## Screening of crystals that contain molybdenum for a given Fermi velocity

This search aims to identify, among 8 crystals that contain molybdenum, one whose Fermi velocity equals 7.3 ×10⁵ m/s within 0.1 ×10⁵ m/s. The Fermi velocity of each candidate is computed individually with PBE in GPAW. The crystal structures had been relaxed with PBEsol beforehand.

The table below gives the known mean atomic mass of every candidate.

```
candidate,structure,mean atomic mass (u)
NbMo,R-3m,94.4
TaMoN2,P4/mmm,76.2
W3Mo,P2/m,161.9
NiMoP2,P-3m1,54.1
HfMoN,P3m1,96.1
TaMo,R-3m,138.4
WMo,R-3m,139.9
Nb2WMo,Cmmm,116.4
```

In earlier results for crystals that contain molybdenum, the Fermi velocities and mean atomic masses mostly rise together: a higher mean atomic mass goes with a higher Fermi velocity. The search draws on this.

The first calculation concerns TaMo. Its Fermi velocity comes out at 5.6 ×10⁵ m/s. This is below the target, so a crystal with a higher mean atomic mass is taken next. The choice is W3Mo, whose mean atomic mass is 161.9 u, and it gives 7.3 ×10⁵ m/s. This satisfies the tolerance, so the crystal is the one sought. The search required two runs in total.